A search was undertaken among 12 crystals of three elements for an effective electron mass of 0.29 mₑ, within 0.02 mₑ. Candidates are treated individually, with WC in SIESTA. The structures used here were relaxed beforehand with r2SCAN.

The candidates and their band gaps, as known from earlier calculations, are summarised below.

\begin{tabular}{lrr}
\hline
candidate & structure & band gap (eV) \\
\hline
AlIn4P5 & I-4m2 & 1.0 \\
Zr3HfO8 & C222 & 3.9 \\
AlInO3 & R3c & 2.4 \\
Na2GeO3 & Cmc2\_1 & 3.1 \\
Na3InF6 & Fm-3m & 4.9 \\
Zn5Te3Se2 & Cm & 1.1 \\
Cd6TeS5 & C2 & 0.8 \\
Na3AlF6 & Fm-3m & 6.2 \\
Zn4TeSe3 & P3m1 & 0.6 \\
MgZn4Te5 & R3m & 1.3 \\
Al5BN6 & R3 & 4.6 \\
La2Sn2O7 & Fd-3m & 2.8 \\
\hline
\end{tabular}

Earlier results for crystals of three elements show that those with a larger band gap mostly have a larger effective electron mass, and this guides the choice of candidates.

The first candidate is Al5BN6, whose effective electron mass comes out as 0.35 mₑ.

Because the result is too high, a candidate with a smaller band gap followed, namely Zr3HfO8 with 3.9 eV. The calculated value is 0.60 mₑ.

The result for Zr3HfO8 did not follow the rule of thumb and moved away from the target. The band gap is therefore not the sole determinant, and the search continues. As the value is too high, the search moved to a smaller band gap, taking Zn5Te3Se2 (1.1 eV). The outcome was 0.09 mₑ.

A linear estimate from the last two results suggests a band gap of roughly 2.2 eV. The closest remaining candidate is AlInO3, with 2.4 eV, whose calculation yielded 0.29 mₑ.

This crystal meets the requirement, and the search is accordingly closed.